Searching crystals of three elements for a given isotopically pure lattice thermal conductivity at 300 K

Which of 10 crystals of three elements has an isotopically pure lattice thermal conductivity at 300 K of 16 W/(m K)? A deviation of up to 1 W/(m K) is accepted. The isotopically pure lattice thermal conductivity at 300 K is computed with r2SCAN in VASP 6.6.1, for one crystal after another. The table below gives the known Debye temperature of each candidate. The values are taken from earlier calculations.

```
candidate,elastic Debye temperature (K)
HgCdTe2 (P3m1),145.0
GaAlN2 (P3m1),754.5
K3TeF (Pm-3m),245.5
KTaO3 (cubic perovskite),621.1
Cd2TeSe (P-4m2),170.1
Zr3HfO8 (I-42m),465.7
Mg3BN3 (P4/mmm),694.8
Cd4Se3S (P-43m),190.7
AlIn2As3 (P3m1),285.9
KMgF3 (cubic perovskite),578.4
```

The choice of candidates is guided by earlier results for crystals of three elements. In these, the isotopically pure lattice thermal conductivity at 300 K is mostly higher when the Debye temperature is higher.

The first candidate is Zr3HfO8. Its isotopically pure lattice thermal conductivity at 300 K comes out as 4 W/(m K). The value is too low. KTaO3 is calculated next, because its Debye temperature of 621.1 K is higher. The result is 16 W/(m K). This crystal meets the tolerance. The search among candidates is complete.